The task is to find the strain along [001] under uniaxial stress at which Ba3ZrTi2O9 (Pmm2) has a density of 5.733 g/cm³, give or take 0.005 g/cm³. We use MACE-MPA-0 in MACE 0.3.16 and try one setting after another. Only -1, 0, +1 and +2 % are available as settings for the runs, and any answer must be chosen from among them.

At 0 %, the starting point of the search, the result is 5.800 g/cm³. Because the current value is too high, we need to push it the other way. Here a basic physical fact helps: stretching a crystal usually lowers its density. Following it, we choose +2 % and obtain 5.733 g/cm³. This is close enough to 5.733 g/cm³ to count as a match, so no further runs are needed. In total we made two runs.